Target mean nearest-neighbour distance for HgTe (zinc blende): search over share of Hg replaced by Mg

The aim is to find the share of Hg replaced by Mg at which the mean nearest-neighbour distance of HgTe (zinc blende) reaches 2.805 Å, within 0.002 Å. This is determined by calculations with r2SCAN in the unnamed plane-wave code. Runs can be performed at 0, 25, 50, 75 and 100 %, and at no other setting.

The search starts at 100 %, with a result of 2.800 Å.

The first run used the extreme setting at one end of the available range, and its value was already too low. Only settings on one side of it could therefore raise the value, and the next run used 75 %, which gave 2.804 Å. This meets the target within the tolerance. In total, two runs were needed.